A crystal with a set bulk modulus, sought among crystals that contain lanthanum

Which of 9 crystals that contain lanthanum has a bulk modulus of 92.47 GPa, within 6.00 GPa? Candidates are calculated one after another with MACE-MPA-0, run in MACE 0.3.16. Earlier calculations give the following values of mean nearest-neighbour distance for the candidates.

```
candidate           mean nearest-neighbour distance (Å)
LaCeBr6 (P-6)                                      3.07
CaLa2NbO6 (P2_1/c)                                 2.16
BaSrLaRuO6 (R3)                                    2.16
LaMgPO (R-3m)                                      2.46
Li2LaAl3 (P6/mmm)                                  2.80
LaTaO4 (P2/c)                                      2.02
La2ScAlO6 (Fm-3m)                                  2.08
La2AlFeO6 (P4/mmm)                                 2.07
LaMg2Mn (P4/mmm)                                   2.98
```

The choice was guided by earlier results for crystals that contain lanthanum: where the mean nearest-neighbour distance is larger, the bulk modulus is mostly lower. The search starts with Li2LaAl3, for which a bulk modulus of 54.42 GPa is obtained. Since the last value falls short of the target, a candidate with a smaller mean nearest-neighbour distance is chosen. CaLa2NbO6 (2.16 Å) gives 127.85 GPa. A straight line through the last two results puts the target at a mean nearest-neighbour distance of about 2.47 Å. Of those left, LaMgPO comes nearest (2.46 Å) and gives 92.24 GPa. This crystal is the one sought, and the search ends.